# Finding a crystal with a set mean nearest-neighbour distance among crystals of four elements

The question is which of 8 crystals of four elements has a mean nearest-neighbour distance of 2.183 Å, within 0.020 Å. I answer it by calculating the candidates one after another with PBEsol in VASP 6.6.1.

The following table lists the known mean atomic mass for each candidate.

```
candidate,mean atomic mass (u)
ZrSiGe2O8 (Pm),32.71
Cu3PSe2S2 (C2),55.46
Ba2LaRuO6 (C2/m),61.06
GaIn2Sb2N (P3m1),92.81
LiFeSbO4 (Pnma),35.51
Sn3TeSe3S2 (R3),87.20
Fe2Co6NiSi3 (I4/mmm),50.69
InAuSeO (P4mm),101.69
```

Earlier results for crystals of four elements indicate that the mean nearest-neighbour distance tends to be larger when the mean atomic mass is higher, so I chose candidates with this in mind. First I calculated LiFeSbO4, and the mean nearest-neighbour distance is 1.961 Å. The value is below the target. I therefore chose Ba2LaRuO6, with its higher mean atomic mass of 61.06 u, and got 2.144 Å. Since the result is too low, I moved to Sn3TeSe3S2, whose mean atomic mass is higher at 87.20 u. The result is 2.663 Å. None of my three runs produced the crystal I was after. The results and the search rule place its mean atomic mass between 61.06 u and 87.20 u, and no untried candidate on my list has a value there. The closest was Ba2LaRuO6, with 2.144 Å.